For BeSO4 (I-4), I want the biaxial strain in the (001) plane that puts the Debye temperature at 520.6 K, within 1.0 K. The runs use PBEsol in Quantum ESPRESSO. I could only run the calculations at -2.4, -1.2, 0, +1.2 and +2.4 %.

The run at 0 % comes first and gives 525.0 K. The result lies above the target, but the direction is not yet clear from one run, so I try +2.4 %. That gives 516.0 K. A linear estimate from the last two runs puts the target near +1.2 %, so I run at +1.2 %, the closest available setting. It gives 520.0 K. This result is within the tolerance, which ends the search after three runs.